The aim was to find, among 14 crystals that contain lanthanum, a crystal with a maximum zone-centre phonon frequency without LO shift of 647 cm⁻¹ within 20 cm⁻¹. Calculations used PBE in VASP 6.6.1, one candidate after another.

Earlier calculations give the volume per atom of every candidate. These values are listed below.

| candidate | structure | volume per atom (Å³) |
|---|---|---|
| La2AlCu | P4/mmm | 26.00 |
| NaLaHf2O6 | Amm2 | 13.93 |
| Li2LaCd | Heusler | 23.39 |
| La2Be3P4 | P-6m2 | 22.31 |
| La2TeO2 | I4/mmm | 22.57 |
| SrLaTaZnO6 | F-43m | 13.16 |
| LaCo2SiGe | I4mm | 16.68 |
| La3C2I | P-3m1 | 25.45 |
| LiLaSn2O6 | Fm-3m | 13.41 |
| NaLaTi2O6 | P4/mmm | 11.92 |
| Ba2LaSbO6 | R-3 | 16.48 |
| LaCuNCl | R3m | 23.45 |
| LaGa2BiO6 | P4/mmm | 11.95 |
| LaScO3 | P3m1 | 14.18 |

The choice of candidates followed a trend from earlier results for crystals that contain lanthanum. In these, the maximum zone-centre phonon frequency without LO shift mostly falls as the volume per atom rises.

The first calculation, for LaScO3, gives 566 cm⁻¹.

The result falls short of the target. LaGa2BiO6, with its smaller volume per atom of 11.95 Å³, gives 660 cm⁻¹.

The result lies within the tolerance. This crystal is the one sought for a target of 647 cm⁻¹, found after two runs.